### Selecting one of the films that contain aluminium by its electron affinity

The search covers 9 films that contain aluminium. Target: an electron affinity of 4.19 eV, within 0.08 eV. Each run is one PBE0@PBE calculation in GPAW for one candidate. The crystal structures were relaxed beforehand with PBEsol.

Each candidate's band gap has been calculated before. The values are listed below.

| candidate | crystal structure | film | band gap (eV) |
|---|---|---|---|
| Al2In2As3P(010) | Cm | 4.1 Å | 3.10 |
| Al3GaP4(010) | Cm | 3.9 Å | 3.64 |
| AlGaB2N4(010) | Cm | 5.7 Å | 4.47 |
| Al7Sb2As5(110) | – | 14 Å, Sb at the surface | 1.49 |
| AlTlAsP(11-20) | P3m1 | 6.2 Å | 2.02 |
| Al3GaO6(11-20) | R-3 | 9.7 Å | 5.69 |
| AlGa2N3(11-20) | P3m1 | 4.7 Å | 3.30 |
| AlHO2(010) | Pnma | 5.7 Å | 6.95 |
| AlGaIn2As3P(010) | Cm | 6.2 Å | 1.63 |

Among films that contain aluminium, earlier results link band gap and electron affinity: those with a larger band gap mostly have a smaller electron affinity. This helps us pick.

First candidate: Al3GaP4(010). Result: 3.16 eV. The result is below the target. Next: a crystal with a smaller band gap, namely AlGaIn2As3P(010) (1.63 eV). Result: 4.22 eV. This crystal meets the target of 4.19 eV. The search ends after two runs.